# Which of the crystals that contain bismuth has the wanted formation energy

Among 15 crystals that contain bismuth, the question is which has a formation energy of −1.27 eV/atom, within 0.10 eV/atom. To answer it, candidates are calculated in turn with PBE in ABINIT.

Previous calculations provide the mean nearest-neighbour distance of each candidate. They are listed in the table below.

| candidate | mean nearest-neighbour distance (Å) |
|---|---|
| NaTi2BiO6 (R3) | 1.9748 |
| NaZr2BiO6 (C2/m) | 2.0693 |
| ZrCoBi (half-Heusler) | 2.6970 |
| NaLi6BiO6 (R-3m) | 2.0367 |
| Rb2KBi (F-43m) | 3.8901 |
| Li2ScBiS4 (C2/m) | 2.6373 |
| NaTi2BiO6 (C2/m) | 1.9497 |
| NaZrTiBiO6 (Cm) | 1.9806 |
| NaBi2 (cubic Laves) | 3.5314 |
| NaBiO2 (C2/c) | 2.2304 |
| ScBiO3 (R3c) | 2.1188 |
| HgSiBiN (P3m1) | 2.1400 |
| GaTlBi2 (P4/mmm) | 3.4202 |
| Li6AgBiO6 (R-3m) | 2.0290 |
| BiFeO3 (cubic perovskite) | 2.0954 |

Earlier data on crystals that contain bismuth show a tendency that helps here. Those with a larger mean nearest-neighbour distance mostly also have a higher formation energy, and the next candidate is chosen accordingly.

The first calculation, for ZrCoBi, gives a formation energy of −0.41 eV/atom. Since the result lies above the target, we turn to a crystal with a smaller mean nearest-neighbour distance. This is ScBiO3, at 2.1188 Å, and it gives −2.32 eV/atom. Joining the last two results by a straight line, the target falls at a mean nearest-neighbour distance of roughly 2.4367 Å. Among those left, Li2ScBiS4 with 2.6373 Å is nearest, and its result is −1.25 eV/atom. This crystal is the one that was looked for, so the search ends here.